# Strain normal to the plane of ZrGeO4 (I4_1/a) and the biaxial strain in the (001) plane required for a given value

The task is to find the biaxial strain in the (001) plane at which ZrGeO4 (I4_1/a) has a strain normal to the plane of 1.4 %, to within 0.1 %. The answer is sought through r2SCAN calculations in the unnamed plane-wave code. Runs can be performed only at -1.5, -0.75, +0.75 and +1.5 %.

The first calculation, at -0.75 %, yields 0.7 %. Given that a crystal that is stretched in a plane usually gets thinner across it, a value that is too low points towards -1.5 %. The run at that setting gives 1.4 %. That result lies within the tolerance, and the search is complete.